### The pressure required for a given lattice parameter a of K2MgCrF6 (I4/mmm)

For K2MgCrF6 (I4/mmm), the pressure is sought at which the lattice parameter a equals 5.668 Å, within 0.009 Å. Calculations with PBE, carried out in CP2K, provide the answer. Calculations can be performed only at the following settings: 0, 2.5, 5 and 10 GPa.

The first run, at 0 GPa, gives 5.717 Å. At this stage the result is too high. It is known that pressure usually shortens the lattice parameters, and the search therefore moves to 2.5 GPa, where the value is 5.663 Å. This value lies within the tolerance, so no further runs are needed.